Search across 11 crystals that contain hafnium. Target formation energy: -0.701 eV/atom ± 0.050 eV/atom. Each candidate is run with PET-MAD-S 1.6 in UPET 0.3.1.

For each candidate, volume per atom is already known from earlier calculations:

```json
[
  {"candidate": "Zr2HfTi2N5 (R-3m)", "volume per atom (Å³)": 11.0},
  {"candidate": "Hf2TiC3 (P-3m1)", "volume per atom (Å³)": 11.8},
  {"candidate": "Zr5HfN4 (Pm)", "volume per atom (Å³)": 14.7},
  {"candidate": "HfTa2SnS4 (P-6m2)", "volume per atom (Å³)": 20.1},
  {"candidate": "HfSn3TeSe2S5 (P1)", "volume per atom (Å³)": 25.6},
  {"candidate": "Hf2Mo3SiCN3 (Imm2)", "volume per atom (Å³)": 12.9},
  {"candidate": "HfTiSi3Ge (C2)", "volume per atom (Å³)": 15.5},
  {"candidate": "Hf3SnS8 (R-3m)", "volume per atom (Å³)": 23.3},
  {"candidate": "HfTi5N6 (P-6m2)", "volume per atom (Å³)": 9.8},
  {"candidate": "Hf3NbC2N2 (Cm)", "volume per atom (Å³)": 11.8},
  {"candidate": "HfZnP2 (R3m)", "volume per atom (Å³)": 22.5}
]
```

Among crystals that contain hafnium, earlier results link a larger volume per atom to a higher formation energy in most cases. The search uses this to pick the next candidate.

Zr2HfTi2N5 is run first and gives -1.941 eV/atom. This lies below the target. A crystal with a larger volume per atom is tried next: Hf3SnS8, at 23.3 Å³. The result is -1.481 eV/atom. The result is below target, so HfSn3TeSe2S5, with a larger volume per atom of 25.6 Å³, is next. It gives -0.706 eV/atom. The result is close enough to -0.701 eV/atom, so this crystal is the one. Search finished.